Target formation energy in crystals that contain antimony: candidate search

Which of 11 crystals that contain antimony has a formation energy of -2.6035 eV/atom, within 0.0700 eV/atom? The formation energy is calculated with PET-MAD-S 1.6+D3(BJ) in UPET for one candidate at a time.

Earlier calculations give the following values of volume per atom for the candidates.

```
candidate	volume per atom (Å³)
Bi3SbTe6 (Pm)	34.5
Al5GaSb6 (Pm)	29.0
Sb2TeSe2 (R3m)	28.9
AlGaSbP (R3m)	24.1
GaIn4Sb4P (Cm)	31.2
SrSbSe2F (P4/nmm)	23.9
Al2In2SbAs2P (Pm)	26.0
AlGaInSb3 (P3m1)	30.6
NaSbF4 (R-3m)	13.9
Bi2Sb2Se3S3 (Pm)	26.4
Ga7Sb4P3 (R3m)	24.7
```

The choice relies on earlier results for crystals that contain antimony: where the volume per atom is larger, the formation energy is mostly higher.

The search begins with Sb2TeSe2, which gives -0.2485 eV/atom. Too high. Next is SrSbSe2F, with the smaller volume per atom of 23.9 Å³, giving -1.9314 eV/atom. Above target. NaSbF4, whose volume per atom is smaller at 13.9 Å³, gives -2.5904 eV/atom. This crystal satisfies the search for -2.6035 eV/atom. Total: three runs.